Worked exercise: using AM05 in SIESTA, determine the biaxial strain in the (001) plane for which the volume per atom of Pb5Te4S (I4/mmm) equals 33.95 Å³ to within 0.09 Å³. The settings at which a run can be made are -1, 0, +1 and +2 %, and none besides.

The first run, at 0 %, gives 32.76 Å³. It is known that stretching a crystal usually gives it more volume. With the present result too low, that points us towards +1 %, and the calculation there gives 33.38 Å³.

A straight line through the last two runs reaches the target at about +1.9 %. The nearest available setting is +2 %, which gives 34.00 Å³. The value is now close enough to 33.95 Å³, and no further runs are needed.